Finding the biaxial strain in the (001) plane that gives ScAl2GaN4 (Pm) a chosen volume per atom

Our task is to find the biaxial strain in the (001) plane for which the volume per atom of ScAl2GaN4 (Pm) comes to 11.548 Å³, allowing a deviation of 0.020 Å³. The calculations are done with PET-MAD-S 1.6 in UPET 0.3.1. The calculations can only be run at the following settings: -1.6, -0.8, 0, +0.8 and +1.6 %.

To start, we try 0 %, which gives 11.615 Å³.

The result so far is too high. Since stretching a crystal usually gives it more volume, the next setting should lie on the side that corrects this, so we ran −0.8 %, which gave 11.502 Å³.

The search ends without a setting that meets the target. The target of 11.548 Å³ lies between the results for −0.8 % and 0 %, which are neighbouring settings, but neither result is within the tolerance. The closer of the two is −0.8 %, with 11.502 Å³. A straight line between the two results reaches the target at about −0.47 %.